Which of 10 crystals that contain oxygen has a band gap of 4.25 eV, within 0.20 eV? We calculate the band gap one candidate at a time with HSE06 in VASP. The crystal structures used here are relaxed beforehand with PBE. The table lists the mean atomic mass of each candidate, which is already known.

```
candidate,mean atomic mass (u)
Rb2Sn2O3 (R-3m),65.19
Si2GeCO8 (P3),22.40
BaSrZrTiO6 (F-43m),46.00
Sr2ScNbO6 (P4/mmm),40.91
BaHfAl2O6 (R32),46.58
Sc2Si2O7 (C2/m),23.46
RbLaSn2O6 (P4/mmm),55.78
Mg2ZrSiO6 (R3),26.39
ZrTiO4 (P2/c),33.85
LuYSi2O7 (C2),39.28
```

The choice of candidates follows earlier results for crystals that contain oxygen, in which those with a higher mean atomic mass mostly show a smaller band gap.

The first candidate is BaSrZrTiO6, and its band gap comes out as 3.81 eV.

Since the value is too low, we try Sr2ScNbO6, which has a lower mean atomic mass (40.91 u). It gives 1.91 eV.

The result for Sr2ScNbO6 runs against the rule of thumb, so other factors besides the mean atomic mass play a part. Since the value is too low, we try Sc2Si2O7, which has a lower mean atomic mass (23.46 u). It gives 6.34 eV.

A straight line through the last two results puts the target at a mean atomic mass of about 31.69 u. Of the crystals left, ZrTiO4 comes nearest, with 33.85 u. It gives 4.28 eV.

So this crystal is the one we look for, found after four runs.